The aim of this numerical experiment is to find, among 9 crystals of space group Pmmm, one whose density is 5.8 g/cm³ within 0.2 g/cm³. The density is calculated with SevenNet-0 in SevenNet, one candidate at a time.

The following table lists the mean atomic mass of each candidate, which is already known.

| candidate | mean atomic mass (u) |
|---|---|
| CoNiPd2Si8 | 46.26 |
| TaRuO4 | 57.67 |
| BaSrTiNbO6 | 46.17 |
| NaZnHF2 | 25.47 |
| Hf2TiNbO8 | 52.15 |
| LiLaPbP2 | 83.00 |
| FeNi3 | 57.98 |
| BaSrZrNbO6 | 50.51 |
| Li2MgAg | 36.51 |

Earlier results for crystals of space group Pmmm show that those with a higher mean atomic mass mostly also have a higher density, and this guides the choice of the next candidate.

1. The first candidate is CoNiPd2Si8, for which the density comes out as 5.2 g/cm³.
2. Since the result lies below the target, we turn to a crystal with a higher mean atomic mass, namely Hf2TiNbO8 at 52.15 u. It gives 7.1 g/cm³.
3. The result is above the target, so we continue with BaSrZrNbO6, a candidate with a lower mean atomic mass (50.51 u), and obtain 5.8 g/cm³.

Since the value falls inside the tolerance, the search ends here with this crystal as the one sought.